### The band gap of films that contain arsenic: a search for a target value

Among 9 films that contain arsenic, which one has a band gap of 0.503 eV, within 0.040 eV? To answer this, we calculate the band gap with PBEsol in Quantum ESPRESSO, one candidate after another. Earlier calculations give the mean nearest-neighbour distance for every candidate. The following table lists them.

```
candidate,crystal structure,film,mean nearest-neighbour distance (Å)
AlGa3As2P2(010),Cm,7.9 Å,2.3630
K4ZnAs2(11-20),R-3m,11.4 Å,2.8267
TiAs2(010),Pnnm,9.8 Å,2.5374
InAs(110),zinc blende,6.5 Å,2.6307
BaRu2As2(101),I4/mmm,7.8 Å,2.5911
GaIn4AsP4(010),Cm,6.2 Å,2.4709
CaPd2As2(100),I4/mmm,8.6 Å,2.5726
Al2InSbAs2(100),Imm2,8.4 Å,2.5104
Al2AsP(110),Pmn2_1,6.8 Å,2.3386
```

Among films that contain arsenic, a larger mean nearest-neighbour distance mostly goes with a smaller band gap. We use this to guide the search.

1. A first calculation, for CaPd2As2(100), gives a band gap of 0.000 eV.
2. The value is too low. A smaller mean nearest-neighbour distance is called for, so GaIn4AsP4(010) comes next (2.4709 Å). The result is 0.511 eV.

The search is complete after two runs. This is the crystal sought.